The search asks which of 13 crystals with the Heusler structure has a Fermi velocity of 2.9 ×10⁵ m/s, within 0.2 ×10⁵ m/s. The Fermi velocity is calculated with PBEsol in Quantum ESPRESSO 7.5, one candidate at a time. For each candidate, the volume per atom is already available from earlier calculations and is collected in the table that follows.

| candidate | volume per atom (Å³) |
|---|---|
| MnGaNi2 | 11.6 |
| HfAlNi2 | 13.6 |
| CrRu2Si | 12.5 |
| HfCo2Sn | 14.7 |
| PtWGe2 | 14.9 |
| ScPt2Sn | 17.4 |
| V2MnSi | 12.0 |
| MnGaPt2 | 14.4 |
| CaZn2Ag | 18.2 |
| VNi2Si | 11.2 |
| ScAlCu2 | 14.3 |
| V2WMo | 14.1 |
| ScInNi2 | 14.7 |

Among crystals with the Heusler structure, earlier results indicate that a larger volume per atom mostly goes with a higher Fermi velocity, so the search was steered by the volume per atom of each candidate.

The search starts with V2WMo, whose Fermi velocity comes out at 6.4 ×10⁵ m/s.

That result is too high, so the next candidate is a crystal with a smaller volume per atom: MnGaNi2, whose volume per atom is 11.6 Å³. It gives 4.2 ×10⁵ m/s.

The result is too high. A crystal with a smaller volume per atom is chosen next, namely VNi2Si, with 11.2 Å³, and the calculation gives 2.8 ×10⁵ m/s.

This crystal is the one that was looked for, and the search stopped here.